Searching crystals of space group I4_122 for a chosen volume per atom

Here is our question. Which of 8 crystals of space group I4_122 has a volume per atom of 22.2 Å³, within 0.4 Å³? We calculate the volume per atom for one candidate at a time, using PBE in VASP. Here are the candidates with their mean atomic mass. These values are known in advance.

```
candidate,mean atomic mass (u)
Si,28
P,31
Ge,73
GaAs2,73
ScH2,16
SiO2,20
Al,27
BC,11
```

Earlier results for crystals of space group I4_122 show a trend. Those with a higher mean atomic mass mostly have a larger volume per atom. We use this to guide our choice. First we calculate P. The result is 15.1 Å³. The result is below what we want. We turn to Ge, which has a higher mean atomic mass of 73 u. Its calculation gives 21.8 Å³. This is the crystal we were looking for. The search stops here.